To find the biaxial strain in the (001) plane at which CoNi2PdGe4 (Pm) attains a volume per atom of 13.551 Å³, within 0.020 Å³, we performed a series of PBEsol calculations with VASP 6.6.1. Since runs are possible only at -3.6, -2.4, -1.2 and 0 %, the answer is restricted to these values.

An initial calculation at 0 % yields 13.675 Å³. It is known that stretching a crystal usually gives it more volume. As the current result was too high, this pointed to −1.2 % as the next setting, and the run there gave 13.539 Å³. This value lies within the tolerance, so the search was complete after two runs. If one interpolates between the runs, the target of exactly 13.551 Å³ is reached near −1.09 %.